For TiCoSn (P6_3/mmc), the biaxial strain in the (10-10) plane is varied until the volume per atom is 15.11 Å³ within 0.01 Å³. Each run is a PET-OMAD-S calculation in UPET 0.3.1. Calculations are available at 0, +0.5, +1 and +1.5 % and at no other settings.

At +1.5 % the result is 15.25 Å³.

Stretching a crystal usually gives it more volume. With the current value too high, that points to +1 %, which gives 15.18 Å³.

Following a straight line through the last two runs, about +0.50 % should hit the target. At +0.5 %, the nearest setting available, the result is 15.11 Å³.

Close enough to 15.11 Å³, and the search stops here.